### Density of states near the Fermi level of HfCo2Si2 (I4/mmm) versus share of Si replaced by Ge: search for a target value

The density of states near the Fermi level of HfCo2Si2 (I4/mmm) should reach 0.534 states/eV per atom, within 0.006 states/eV per atom. The share of Si replaced by Ge needed for this is found by r2SCAN calculations in the unnamed code. Results can be obtained for 0, 25, 50, 75 and 100 %, but not for intermediate or other settings.

The first run, at 25 %, gives 0.505 states/eV per atom. Since the value is too low and one point gives no direction, 50 % is tried next, giving 0.537 states/eV per atom.

This satisfies the target within tolerance, and the search ends. Exactly 0.534 states/eV per atom corresponds, by interpolation, to about 47.7 %.